To establish the biaxial strain in the (001) plane at which the density of Fe2Co3Ni3 (P-4m2) equaled 8.788 g/cm³ to within 0.010 g/cm³, a series of MEAM calculations was run in LAMMPS. Only the settings -3, -2, -1 and 0 % were available for the calculations.

A first calculation was performed at 0 % and yielded 8.542 g/cm³.
It is known that stretching a crystal usually lowers its density. As the current value was too low, −1 % was tried next and yielded 8.618 g/cm³.
A linear estimate from the last two runs placed the target near −3.2 %. The run at −3 %, the closest available setting, yielded 8.783 g/cm³.
This met the target of 8.788 g/cm³ within the tolerance, completing the search after three runs.

Each run reported above appears in the table below, listed in the order in which it was made.

```
strain (%)	density (g/cm³)
0	8.542
-1	8.618
-3	8.783
```